## Locating the share of Sr replaced by Mg that yields a desired Young's modulus for SrO (rock salt)

Using SIESTA with PBEsol+D3(BJ), we search for the share of Sr replaced by Mg that brings the Young's modulus of SrO (rock salt) to 165.4 GPa within 3.0 GPa. The accessible settings are restricted to 0, 25, 50 and 75 %.

At 50 %, the initial calculation yields 196.7 GPa. The value is too high. To learn which way to move, a second run at 75 % is made, giving 224.4 GPa. Drawing a straight line through the last two results points to about 22 %. The run at 25 %, closest to this, gives 176.2 GPa. Right direction, insufficient step: we continue to 0 % and obtain 164.2 GPa. The result is close enough to the target of 165.4 GPa, so no further runs are needed.